## The band gap of SiC (zinc blende) as a function of biaxial strain in the (111) plane, and where it meets the target

We want to find the biaxial strain in the (111) plane at which SiC (zinc blende) has a band gap of 1.339 eV, within 0.006 eV. The runs are done with PBE+D3(BJ), using VASP 6.6.1. The calculations are limited to a fixed set of settings, namely -1.5, -1, -0.5 and 0 %, and no values in between are available.

At 0 %, the starting point, the result is 1.351 eV. With the first run at one end of the range and its value too high, there is only one direction left to search. -1 % comes next and yields 1.286 eV. The target is enclosed by the runs at -1 % and 0 %. A run at -0.5 %, between the two, gives 1.320 eV. No available setting meets the tolerance. The target of 1.339 eV lies between the results for the neighbouring settings -0.5 % and 0 %, yet both miss it by too much. The nearest is 0 %, with 1.351 eV, and linear interpolation places the target at roughly -0.19 %.

For reference, all of these runs are collected here in the order they were carried out.

\begin{tabular}{lr}
\hline
strain (\%) & band gap (eV) \\
\hline
0 & 1.351 \\
-1 & 1.286 \\
-0.5 & 1.320 \\
\hline
\end{tabular}